Among 9 crystals that contain nickel, I search for a Debye temperature of 423.4 K within 9.0 K, using PBEsol in VASP for one candidate after another. The volume per atom of each candidate is known from earlier calculations and is listed below.

| candidate | structure | volume per atom (Å³) |
|---|---|---|
| ThNi2 | cubic Laves | 15.68 |
| YSc3Ni4Bi4 | P-43m | 20.13 |
| Al3Fe2Ni | P-3m1 | 11.46 |
| NiAgSn2 | P-3m1 | 19.31 |
| In2Ni3Sb | P6/mmm | 16.76 |
| ThNi2Si2 | I4/mmm | 15.50 |
| HfNi | Cmcm | 15.63 |
| NiRu2 | P-62m | 12.45 |
| Sc2Al3Ni | P-3m1 | 16.26 |

For crystals that contain nickel, a larger volume per atom has mostly gone with a lower Debye temperature in earlier results, and this guided my choice. For Al3Fe2Ni, the first candidate, I get 663.8 K. That is too high, so I take a crystal with a larger volume per atom next: In2Ni3Sb, with 16.76 Å³. It gives 306.0 K. Drawing a straight line through the last two results, I expect the target at a volume per atom of about 15.02 Å³. ThNi2Si2, with 15.50 Å³, is nearest and gives 406.2 K. Since the value is below the target, I choose NiRu2, whose volume per atom is smaller at 12.45 Å³. Its result is 494.0 K. I am ending the search without a match. From the results so far and the rule that guided the search, the crystal I want should have a volume per atom between 12.45 Å³ and 15.50 Å³, but none of the untried candidates falls in that range. The closest result was that of ThNi2Si2, at 406.2 K.